### Tuning the in-plane stress of ZrHfO4 (Pc) by biaxial strain in the (100) plane

At which biaxial strain in the (100) plane does the in-plane stress of ZrHfO4 (Pc) reach −7.8 GPa, within 0.7 GPa? PBEsol calculations in SIESTA answer this. The answer is limited to the computed settings, which are -2, -1, +1 and +2 %.

The search begins at −1 % with a result of −3.8 GPa. So far the value is too high. It is known that more stretching needs more tensile stress. Accordingly −2 % is tried next and yields −7.4 GPa. This is within the tolerance of the target, and the search ends after two runs.